Question: at which biaxial strain in the (001) plane does the in-plane stress of BaYFeCuO5 (P4mm) reach -8.6 GPa, within 0.9 GPa? We answer this with PBEsol calculations in VASP. Only the settings -2.4, -1.2, +1.2 and +2.4 % are available for runs.

At +1.2 %, the first calculation gives 4.2 GPa.

The search stands at a value that is too high. It is known that more stretching needs more tensile stress. Following that, the next setting is -2.4 %. It gives -8.9 GPa. This value is close enough to the target of -8.6 GPa. The search took two runs.